Biaxial strain in the (10-10) plane and the mean nearest-neighbour distance of MgZnO2 (P3m1)

At which biaxial strain in the (10-10) plane does MgZnO2 (P3m1) reach a mean nearest-neighbour distance of 1.9502 Å, to within 0.0010 Å? This is settled by PET-OMAD-S+D3(BJ) calculations run in UPET 0.3.1. Runs can be done at -2, -1, 0, +1 and +2 % only.

First run at 0 %: 1.9601 Å.

Because stretching a crystal usually moves its atoms apart, a value that is too high means stepping toward −1 %. Result: 1.9548 Å.

From the last two runs, a linear estimate gives roughly −1.9 %. The closest setting that can be run is −2 %, and it yields 1.9496 Å.

This meets the tolerance. Search finished.